# Search among zinc-doped crystals for a given substitution energy

The target was a substitution energy of 7.2 eV, within 0.2 eV, among 12 zinc-doped crystals. Each candidate was calculated separately with r2SCAN+rVV10 in the unnamed code.

Values of the distance to the site's neighbours, taken from earlier calculations, were available for all candidates and are listed below.

```
candidate   crystal structure                      defect  mean distance to neighbours (Å)
NiCuPd4Sn2               Pmmm  Zn-doped, cell of 32 atoms                             2.75
Mg2AlIn                  P2/m  Zn-doped, cell of 32 atoms                             3.10
NiIr2RuSi8               Cmmm  Zn-doped, cell of 24 atoms                             2.50
BN                zinc blende  Zn-doped, cell of 54 atoms                             1.81
GaInBiAs                  R3m  Zn-doped, cell of 28 atoms                             2.55
TaAl5Rh4               P4/mmm  Zn-doped, cell of 40 atoms                             2.58
V3Cu2                  I4/mmm  Zn-doped, cell of 25 atoms                             2.71
CdSiP2                  I-42d  Zn-doped, cell of 32 atoms                             2.34
Ge                   P4_32_12  Zn-doped, cell of 48 atoms                             2.49
Ga3InP4                  Amm2  Zn-doped, cell of 32 atoms                             2.33
SiN2                     Pa-3  Zn-doped, cell of 48 atoms                             2.00
Mg2AlAgTe4              I-42m  Zn-doped, cell of 40 atoms                             2.63
```

Earlier results for zinc-doped crystals had shown that those with a larger distance to the site's neighbours mostly had a lower substitution energy. This guided the choice of candidates.

The search started with Zn-doped Ga3InP4, for which the result was 0.5 eV.

Since the value was below the target, the search moved to a smaller distance to the site's neighbours with Zn-doped BN, at 1.81 Å, which gave 7.3 eV.

With this result, the crystal that had been sought was found after two runs.